The question here is at which strain along [11-20] under uniaxial stress the volume per atom of LaH2F (P6/mmm) reaches 17.73 Å³, within 0.03 Å³. I answered it with MS2 calculations in GPAW. Keep in mind that we can run it at -2, -1, 0, +1 and +2 %, and at no other setting.

Starting at 0 %, the result was 17.46 Å³.

Up to now the value is too low. It is known that stretching a crystal usually gives it more volume. Following that, the search moves on to +2 %, where the result is 17.72 Å³. That meets the target within the tolerance, so there was no need to go further. In all, the search used two runs.